**Finding the shear strain between [001] and [010] that gives HfSi (NiAs type) a chosen mean nearest-neighbour distance**

Let me now determine at which shear strain between [001] and [010] the mean nearest-neighbour distance of HfSi (NiAs type) equals 2.67 Å to within 0.01 Å. I calculate it with PET-OMAD-S, running UPET 0.3.1. The runs I have available cover 0, +2.25, +4.5 and +6.75 % and nothing in between.

I begin at 0 %, which gives 2.70 Å. My first run used a setting at one end of the range, and the value came out too high. That leaves settings on one side only, so I try +2.25 % next, which gives 2.67 Å. So the target is met at +2.25 %, with 2.67 Å, after two runs.